Target: a density of 5.98 g/cm³, within 0.30 g/cm³. The candidates are 14 crystals that contain titanium. Their density is calculated one by one with MACE-MPA-0 in MACE.

The table below gives the known mean atomic mass of each candidate.

| candidate | structure | mean atomic mass (u) |
|---|---|---|
| BaLaTiAlO6 | F-43m | 44.71 |
| TiTaN2 | Amm2 | 64.21 |
| Ti2Al3C4 | P6_3/mmc | 24.97 |
| SrTi2PbO6 | Imm2 | 48.65 |
| Zr3TiN4 | I4/mmm | 47.20 |
| TiWC2 | R-3m | 63.93 |
| NaTi2BiO6 | C2/m | 42.37 |
| Ti3WO8 | C222 | 37.95 |
| KLaHfTiO6 | F-43m | 50.04 |
| TiCrO4 | Pmn2_1 | 27.31 |
| TiNi2PdGe4 | Pm | 70.27 |
| Ba2SrHf2TiO9 | Cmmm | 60.74 |
| TiTaWC3 | Imm2 | 74.78 |
| TiNbO4 | I-4m2 | 34.13 |

The candidates are crystals that contain titanium. For such crystals that contain titanium, earlier results link a higher mean atomic mass with a higher density in most cases. The choice relies on this link.

First candidate: Ba2SrHf2TiO9. The calculation gives 7.19 g/cm³.

This lies above the target. The search moves to a lower mean atomic mass. The candidate is KLaHfTiO6 (50.04 u), and it gives 6.39 g/cm³.

The last two results suggest, on a straight line, a mean atomic mass of about 44.56 u. The nearest candidate still open is BaLaTiAlO6 (44.71 u). Its result is 6.16 g/cm³.

It matches the target of 5.98 g/cm³. The search stops after three runs.